The aim is to determine at which biaxial strain in the (010) plane the mean nearest-neighbour distance of WMo3S8 (Imm2) reaches 2.4048 Å, within 0.0007 Å. This is addressed with calculations at the PBE+D3(BJ) level in VASP 6.6.1. Calculations are available only at 0, +0.5, +1 and +1.5 %.

Starting at +0.5 %, the calculation gives 2.4033 Å.

The value obtained so far is too low. Since stretching a crystal usually moves its atoms apart, the next setting is +1.5 %, which gives 2.4101 Å.

The target lies between the results at +0.5 % and +1.5 %, so the next run is made at +1 %, between the two. It gives 2.4067 Å.

Between the neighbouring settings +0.5 % and +1 % the result passes through 2.4048 Å, but neither setting gives a value within the tolerance. The closest result, 2.4033 Å, belongs to +0.5 %. A linear estimate places the target at about +0.72 %.